# Setting the volume per atom of NbWSi3Ge (Cm): a search over pressure

The question is which pressure brings the volume per atom of NbWSi3Ge (Cm) to 14.02 Å³, within 0.03 Å³. Calculations with PBEsol in GPAW answer it. The available settings are limited to 0, 2, 4 and 8 GPa.

First run, at 0 GPa: 14.29 Å³. Current result: too high. Because pressure lowers the volume per atom, the search moves to 4 GPa. Result: 14.02 Å³. This meets the target of 14.02 Å³ within tolerance, so no further runs are needed.